For MnFe2Ni3 (Pmmm), I'm looking for the biaxial strain in the (100) plane that gives a net spin moment per atom of 1.437 μB ± 0.007 μB, using PBEsol in VASP. The runs are limited to the following settings: -1.5, -0.75, 0, +0.75 and +1.5 %.

At 0 % the result is 1.351 μB. Below target. To see which way to go, the next run is at -0.75 %, with 1.330 μB. The last step went the wrong way, so next is +1.5 %, on the other side. It gives 1.439 μB. This one is inside the tolerance, and the search ends with three runs. Interpolated, the setting for exactly 1.437 μB is about +1.466 %.